Our aim was to tune the share of Ge replaced by Si until the volume per atom of AlMoGe (P3_212) came within 0.1 Å³ of 14.7 Å³. All runs were done in UPET with PET-OMat-S. Only the settings 0, 33.3, 66.7 and 100 % were possible for the runs.

The run at 33.3 % comes out at 14.9 Å³.
This is too high, and one run cannot tell us which way to go, so we tried 66.7 % next. It gives 14.7 Å³.
This meets the target of 14.7 Å³ within the tolerance, which ends the search.